Using PET-OMat-S in UPET, we calculate the density of 11 crystals of space group Cm that contain nitrogen one at a time until one lies within 0.20 g/cm³ of 10.72 g/cm³.

Below, the candidates are listed with their known mean atomic mass.

| candidate | mean atomic mass (u) |
|---|---|
| Hf2Nb3CN4 | 70.4 |
| YSc4InN6 | 39.0 |
| YAl2N3 | 30.8 |
| AlGa2As2N | 55.0 |
| AlInB4P3N3 | 26.7 |
| TaMo3CN | 82.5 |
| Ti2CN | 30.4 |
| Hf2Ti3MoN6 | 56.7 |
| SiGe2Sn3N8 | 45.8 |
| Ga6AsN5 | 46.9 |
| GaB2PN2 | 25.1 |

Earlier results for crystals of space group Cm that contain nitrogen show that those with a higher mean atomic mass mostly have a higher density. This guides the choice of the next candidate. For AlInB4P3N3, the first candidate, the calculation gives 3.93 g/cm³. The value is too low. Hf2Nb3CN4, with a higher mean atomic mass of 70.4 u, comes next and gives 10.16 g/cm³. Since the value is below the target, the next choice is TaMo3CN, whose mean atomic mass is higher at 82.5 u. The result is 10.83 g/cm³. The search ends with this crystal, which meets the target after three runs.